Exercise: the mean nearest-neighbour distance of Rb (bcc) as a function of the share of Rb replaced by Cs

Suppose we need Rb (bcc) with a mean nearest-neighbour distance of 5.0956 Å, within 0.0200 Å. Which share of Rb replaced by Cs achieves this? Calculations with PBEsol in GPAW 26.7.0 will tell. Calculations are available only at the following settings: 0, 25, 50, 75 and 100 %.

The first run, at 0 %, gives 4.7951 Å. Since the opening run sat at an end of the available settings and fell short of the target, the search can move in one direction only. The next candidate is 25 %, which yields 4.8878 Å.

A straight line through the last two runs reaches the target at about 81 %. The nearest available setting is 75 %, which gives 5.0846 Å. That value lies close enough to the target of 5.0956 Å, and the search stops after three runs.